Using rVV10 in the unnamed plane-wave code, I searched for the pressure at which N (C2/c) has a maximum zone-centre phonon frequency without LO shift of 2327.17 cm⁻¹, to within 0.60 cm⁻¹. The available runs cover 0, 2, 4, 6 and 8 GPa and nothing in between.

The first run, at 0 GPa, gives 2316.89 cm⁻¹. My first run used a setting at one end of the available range, and the value came out too low. That left only the settings on one side. I ran 4 GPa next, and it gave 2324.30 cm⁻¹. By a linear estimate from the last two runs, the target lies near 5.5 GPa. I run the closest available setting, 6 GPa, and get 2327.43 cm⁻¹. That is within the tolerance, so I ended the search here after three runs.